### Reaching a target volume per atom in PbZrO3 (cubic perovskite) by varying the pressure

The aim is to find the pressure at which the volume per atom of PbZrO3 (cubic perovskite) reaches 14.67 Å³, within 0.03 Å³. Calculations with PBE in Quantum ESPRESSO 7.5 are used to answer this. Runs can be performed at 0, 2, 4, 6 and 8 GPa, and at no settings in between.

The search begins at 2 GPa, with a result of 14.47 Å³. At this point the result is too low. It is known that pressure lowers the volume per atom. This points the search toward 0 GPa, where the value is 14.65 Å³. This is within the tolerance of the target, so the search ends here.